This section describes a search for the strain along [001] under uniaxial stress that brings the transverse strain of RuO2 (rutile) to -0.354 %, within a tolerance of 0.040 %. All runs used PBEsol in the unnamed plane-wave code. Runs could be performed only at -1, -0.5, +0.5 and +1 %.

A first run at -0.5 % gives 0.190 %. At this point the value is too high. It is known that a crystal that is stretched in one direction usually shrinks across it. Following this, we chose +0.5 %, which gives -0.184 %. Fitting a straight line to the last two points gives an estimate of about +0.95 %. The next run is at the nearest available setting, +1 %, and gives -0.362 %. The result falls within the tolerance, which completes the search after three runs.